At which pressure does the density of CoSi2 (fluorite) come to 5.206 g/cm³, within 0.007 g/cm³? To answer this, rSCAN calculations are run in GPAW 26.7.0 at several settings. Calculations are possible at 0, 2, 4 and 6 GPa. Settings in between these values are not covered.

The search starts at 2 GPa, where the result is 5.114 g/cm³. The current result is too low. Since pressure raises the density, the next setting is chosen on the side that corrects this, which is 4 GPa. It gives 5.163 g/cm³. From the last two runs, a linear estimate puts the target at about 5.8 GPa. The run is made at 6 GPa, the nearest available setting, and gives 5.210 g/cm³. With this result inside the tolerance, the workflow stops, having used three runs in total.